Crystals of space group P4mm: selection by minimum optical phonon frequency

The aim is to find, among 14 crystals of space group P4mm, one with a minimum optical phonon frequency of 105.22 cm⁻¹ to within 2.00 cm⁻¹. Candidates are calculated one after another using PET-MAD-S 1.6 in UPET.

For each candidate, the bulk modulus is known from earlier calculations and is given here.

| candidate | bulk modulus (GPa) |
|---|---|
| Nb2W2CN | 266.2 |
| YPd3Ge | 115.9 |
| Ca4InBi | 28.8 |
| CsY2AsC | 27.4 |
| K2Mg2SbP | 27.7 |
| La2Pd3IrSi4 | 116.2 |
| Rb2Mg2SbP | 25.0 |
| Cs2Mg2SbP | 20.7 |
| Na2Mg2CS | 44.5 |
| BaSrCu2S2F2 | 67.9 |
| Li2PbSbP | 37.4 |
| PtRhRu2 | 258.1 |
| Ag3Au2Pd3 | 121.4 |
| Ti3Al11W2 | 117.7 |

Previous results show a trend within crystals of space group P4mm: a higher bulk modulus mostly goes with a higher minimum optical phonon frequency. The search uses this to choose.

The search starts with Ca4InBi, whose minimum optical phonon frequency is found to be 59.94 cm⁻¹.

Because the last result is too low, PtRhRu2 is chosen next for its higher bulk modulus, 258.1 GPa. It yields 103.99 cm⁻¹.

That crystal meets the target of 105.22 cm⁻¹, and the search stops here.